The task is to find out at which pressure the lattice parameter a of AuPdSn2 (P-31m) equals 7.229 Å, within 0.010 Å, using calculations with PET-OMat-S in UPET 0.3.1. The available settings are 0, 2, 4 and 6 GPa, and runs can only be done at these values.

Our first run is at 2 GPa. It gives 7.327 Å. The value so far is too high. Since pressure usually shortens the lattice parameters, the next run uses 4 GPa, and it gives 7.272 Å. The linear estimate from the last two runs is about 5.6 GPa. The closest setting we can use is 6 GPa, which gives 7.233 Å. This is close enough to 7.229 Å: 6 GPa gives 7.233 Å. In total, we made three runs.